Which pressure gives MgZnSeS (P3m1) the lattice parameter a we want?

Calculations with PBEsol, run in Quantum ESPRESSO 7.5, are used here to find the pressure that brings the lattice parameter a of MgZnSeS (P3m1) to 3.936 Å within 0.006 Å. The calculations can only be run at a fixed set of settings: 0, 1.5, 3 and 6 GPa.

At 0 GPa, the starting point, the result is 3.968 Å. It is well established that pressure usually shortens the lattice parameters. Given that the current value is too high, 1.5 GPa is the natural next choice, and it yields 3.934 Å.

That is within the tolerance, so the search ends after two runs. Strictly, interpolation between the runs suggests 3.936 Å is hit at about 1.41 GPa.